Among 11 antimony-doped crystals, a crystal with a gap between filled and empty levels of 1.25 eV (tolerance 0.06 eV) was sought. Each candidate was calculated in turn with HSE06 in the unnamed code.

The distance to the site's neighbours of each candidate was already known from earlier calculations and is listed below.

| candidate | crystal structure | defect | mean distance to neighbours (Å) |
|---|---|---|---|
| MgSe | wurtzite | Sb-doped, cell of 48 atoms | 2.9033 |
| MgCd2Hg2Te5 | I-4m2 | Sb-doped, cell of 30 atoms | 2.7449 |
| Mg2PN3 | Cmc2_1 | Sb-doped, cell of 48 atoms | 2.4013 |
| Ca3Zn2Cu2P4 | P-3m1 | Sb-doped, cell of 33 atoms | 2.5282 |
| MgPb5Se4S2 | C2/m | Sb-doped, cell of 48 atoms | 2.9150 |
| CdSe | wurtzite | Sb-doped, cell of 36 atoms | 2.8607 |
| AgInTe2 | I-42d | Sb-doped, cell of 32 atoms | 2.8125 |
| Sr5TeSe4 | I4/m | Sb-doped, cell of 40 atoms | 3.2971 |
| ZnCu2SiS4 | Pmn2_1 | Sb-doped, cell of 32 atoms | 2.4919 |
| SiS2 | I-42d | Sb-doped, cell of 24 atoms | 2.4943 |
| Zn2PN3 | Cmc2_1 | Sb-doped, cell of 36 atoms | 2.3064 |

The choice was guided by earlier results for antimony-doped crystals, among which a larger distance to the site's neighbours mostly went with a smaller gap between filled and empty levels. Sb-doped CdSe was calculated first. Its gap between filled and empty levels came out at 0.00 eV. Too low. The next candidate, Sb-doped Zn2PN3, had a smaller distance to the site's neighbours (2.3064 Å) and gave 2.49 eV. A straight-line estimate through the two latest results pointed to a distance to the site's neighbours near 2.5824 Å. Among the candidates left, Sb-doped Ca3Zn2Cu2P4 (2.5282 Å) was closest. Its result was 0.61 eV. A straight line through the last two results put the target at a distance to the site's neighbours of about 2.4527 Å. Of the remaining candidates, Sb-doped ZnCu2SiS4 came nearest (2.4919 Å) and gave 0.67 eV. With the result too low, the search moved to a smaller distance to the site's neighbours: Sb-doped Mg2PN3 (2.4013 Å), which gave 1.46 eV. The search ended without a match. Based on the results so far and the rule that guided the search, the wanted crystal was expected to have a distance to the site's neighbours between 2.4013 Å and 2.4919 Å, but none of the untried candidates fell in that range. The closest result was that of Sb-doped Mg2PN3, at 1.46 eV.